Out of 9 films that contain tellurium, we look for one with an electron affinity of 3.93 eV, within 0.05 eV, and compute the electron affinity one candidate at a time with rev-vdW-DF2 in VASP. We take the crystal structures as relaxed beforehand with PBEsol, and compute everything here on top of them.

Earlier calculations already give the band gap of each candidate, so we list them here.

```
candidate          crystal structure    film  band gap (eV)
Pb2TeS(110)                   P4/mmm   6.3 Å            0.9
InTlTe2(101)                  I4/mcm   5.4 Å            0.9
PbTe(001)                  rock salt  16.1 Å            0.8
Ge3TeSeS(010)                     Cm   7.9 Å            0.7
Ge4Sn2Te3Se3(010)                 Cm  12.5 Å            0.4
TeSe5(100)                        C2  21.1 Å            0.5
In2TeS(100)                   Pmn2_1   6.3 Å            0.2
ZnTe(10-10)                 wurtzite  14.8 Å            1.5
LiSbTe2(100)                 P-42_1m   7.3 Å            0.8
```

Earlier results for films that contain tellurium show that those with a larger band gap mostly have a smaller electron affinity. We use that to pick which candidate to try.

First up is Pb2TeS(110). It comes out at 3.67 eV. The result is below the target, so we go for a smaller band gap. With PbTe(001), at 0.8 eV, we get 3.93 eV. With 3.93 eV, PbTe(001) meets the target of 3.93 eV, and we stop.